The aim is to find the share of N replaced by S at which SiGeN2O (P2_1) has a lattice parameter c of 5.3869 Å, to within 0.0020 Å. Calculations were carried out with CHGNet 0.3.0 in the chgnet package. Only the following settings can be computed: 0, 8.33, 12.5 and 25 %.

The first run, at 12.5 %, gives 5.3815 Å. Being below the target, the first value does not by itself indicate how to proceed, so 8.33 % is tried next and gives 5.3870 Å. As this lies within the tolerance around the target value, 5.3869 Å, the search stops here after two runs. By interpolation between the calculated points, the value 5.3869 Å corresponds to approximately 8.41 %.